## Search over biaxial strain in the (0001) plane for a chosen Fermi velocity of NbVC2 (P-6m2)

At which biaxial strain in the (0001) plane does the Fermi velocity of NbVC2 (P-6m2) come to 3.505 ×10⁵ m/s, within 0.030 ×10⁵ m/s? Calculations with PBE in SIESTA answer this. The data set covers -3, -2, -1 and 0 % and no intermediate settings.

Starting at 0 % gives a value of 4.077 ×10⁵ m/s.

With the first run at an extreme setting and a result above the target, there is no room to go further out. The search continues with -2 % and obtains 3.524 ×10⁵ m/s. This is within the tolerance, so the search ends here.